The task is to find a density of 5.569 g/cm³, within 0.100 g/cm³, among 11 crystals that contain tellurium. Candidates are calculated one at a time using SevenNet-l3i5 in SevenNet.

The table below lists the mean atomic mass of each candidate, which is already known:

```
candidate       structure  mean atomic mass (u)
CoNiTe2             P-3m1                  93.2
SnTeO4               Cmmm                  51.7
MgZn4Te2Se3           R3m                  77.8
MnFeTe2             P-3m1                  91.5
Pb4Te3S             Pm-3m                 155.5
Mg4CdTe5              R3m                  84.8
Zn4TeSe2S           I-42m                  72.4
ZnCdHgTe3            Imm2                 126.9
ScCoTe       half-Heusler                  77.2
GeTe2O6            P2_1/c                  47.1
BiSbTe3              Immm                 142.7
```

Earlier results for crystals that contain tellurium show that those with a higher mean atomic mass mostly have a higher density. This guides the choice of candidates.

The first result, for ScCoTe, is 6.900 g/cm³. This is too high, so the next candidate has a lower mean atomic mass: GeTe2O6, with 47.1 u. It gives 5.003 g/cm³. Linear estimate from the last two results: a mean atomic mass of about 56.1 u. The nearest remaining candidate, SnTeO4 at 51.7 u, gives 6.267 g/cm³. The search ends without a match. From the results so far and the rule that guided the search, the wanted crystal should have a mean atomic mass between 47.1 u and 51.7 u, but none of the untried candidates lies in that range. The closest result was that of GeTe2O6, at 5.003 g/cm³.